We want the biaxial strain in the (001) plane at which AlN (zinc blende) has a strain normal to the plane of −0.76 %, give or take 0.20 %. To find it we run r2SCAN calculations with the unnamed code. Now, runs can be done at -1.6, -0.8, +0.8 and +1.6 %, but not at any other setting.

Beginning at +1.6 %, the result is −1.75 %. What we have so far is too low. Physics helps here: a crystal that is stretched in a plane usually gets thinner across it. Following that, the next setting is −0.8 %, and it gives 0.82 %. Following a straight line through the last two results lands us near +0.68 %. Running at the closest setting, +0.8 %, we get −0.86 %. That is close enough, and with three runs made the search is finished.

Putting it all in one place, the table shows the runs from above in the same order as they were carried out.

```
strain (%)  normal strain (%)
1.6                     −1.75
−0.8                     0.82
0.8                     −0.86
```